### Screening crystals of space group Ibam for a chosen density

The task is to find which of 10 crystals of space group Ibam has a density of 6.72 g/cm³, within 0.10 g/cm³. The density is calculated for one candidate at a time, with PET-MAD-S 1.6+D3(BJ) in UPET. The following table gives the mean atomic mass of each candidate, known beforehand.

```
candidate  mean atomic mass (u)
Ba2ZnSb2                 116.71
Sr2SCl2                   55.64
BeBr2                     56.27
Ba2ZnAs2                  97.98
Ba2ZnBi2                 151.60
SiSe2                     62.01
Sr2SeCl2                  65.02
GeSe2                     76.86
SiS2                      30.74
SnSe2                     92.22
```

For crystals of space group Ibam, earlier results link mean atomic mass and density. A higher value of one mostly comes with a higher value of the other. The choice of candidates follows this. Candidate 1 is Sr2SeCl2, with a density of 3.14 g/cm³. This result is too low. A crystal with a higher mean atomic mass is therefore next. This is Ba2ZnBi2, with a mean atomic mass of 151.60 u. It gives 6.75 g/cm³. This value is close enough to the target. No further crystal is checked.